Which of 9 crystals of space group F-43m has a degree of spin polarisation near the Fermi level of 96.72 %, within 3.00 %? The degree of spin polarisation near the Fermi level is calculated with PBE in GPAW 26.7.0, one candidate at a time. Relaxation of the structures had been done with PBEsol ahead of these runs.

The table below lists the mean atomic mass of each candidate, which is already known.

```json
[
  {"candidate": "FeCoNi2", "mean atomic mass (u)": 58.04},
  {"candidate": "MnAlFeCo", "mean atomic mass (u)": 49.17},
  {"candidate": "CoCuAgSn", "mean atomic mass (u)": 87.26},
  {"candidate": "MnAlFePt", "mean atomic mass (u)": 83.21},
  {"candidate": "TaCo4W", "mean atomic mass (u)": 100.09},
  {"candidate": "LaScFe4", "mean atomic mass (u)": 67.87},
  {"candidate": "AlCo4W", "mean atomic mass (u)": 74.43},
  {"candidate": "Fe2NiSi", "mean atomic mass (u)": 49.62},
  {"candidate": "Co4WMo", "mean atomic mass (u)": 85.92}
]
```

Guiding the choice is a trend from earlier results for crystals of space group F-43m: those with a higher mean atomic mass mostly have a lower degree of spin polarisation near the Fermi level.

A first calculation, for AlCo4W, returns 12.34 %. Below target, so the search moves to a lower mean atomic mass: Fe2NiSi at 49.62 u gives 49.13 %. With the value too low, MnAlFeCo is tried next for its lower mean atomic mass of 49.17 u. Result: 96.52 %. This is the crystal that was looked for. It meets 96.72 %, and the search needed three runs.